Finding the pressure that gives Ge2SnTe3 (P4/mmm) the wanted lattice parameter a

So here's the problem: for Ge2SnTe3 (P4/mmm), what pressure gives a lattice parameter a of 4.174 Å, to within 0.008 Å? We'll work it out with r2SCAN calculations in VASP 6.6.1. The set of possible runs is limited to 0, 2, 4, 6 and 8 GPa.

So first we try 6 GPa. That gives 4.188 Å. The value so far is too high. We know that pressure usually shortens the lattice parameters, so the next setting should lie on the side that corrects this. That points to 8 GPa, which gives 4.149 Å. Between 6 GPa and 8 GPa there is no other setting to try, and the target of 4.174 Å lies between their results. Neither is within the tolerance. The best we have is 6 GPa, with 4.188 Å. A straight-line interpolation suggests the target would sit near 6.7 GPa.